Tuning the mean nearest-neighbour distance of In2PN (R3m) by biaxial strain in the (0001) plane

To find the biaxial strain in the (0001) plane giving In2PN (R3m) a mean nearest-neighbour distance of 2.294 Å (tolerance 0.001 Å), a series of PET-OMAD-S calculations was run in UPET 0.3.1. Runs are limited to -1, 0, +1 and +2 %.

A first calculation at +2 % yields 2.299 Å.

Stretching a crystal usually moves its atoms apart, and the value so far is too high. The next run accordingly uses 0 % and yields 2.289 Å.

A straight line through the last two runs reaches the target at about +1.0 %. The nearest available setting is +1 %, which gives 2.294 Å.

The deviation from the target is within the tolerance, which ends the search.